Calculations with PBEsol in VASP are used to find the thickness of a film with (110) faces at which the mean nearest-neighbour distance of Cu (fcc) is 2.4581 Å, within 0.0004 Å. Only the settings 5, 6.3, 7.5 and 8.8 Å are accessible to the calculations.

The search begins at 5 Å, where the value is 2.4528 Å.

The search began at an extreme of the available settings. The value obtained there was too low, which leaves only settings on one side. Of these, 7.5 Å is taken next and gives 2.4580 Å.

With this result inside the tolerance, the search ends.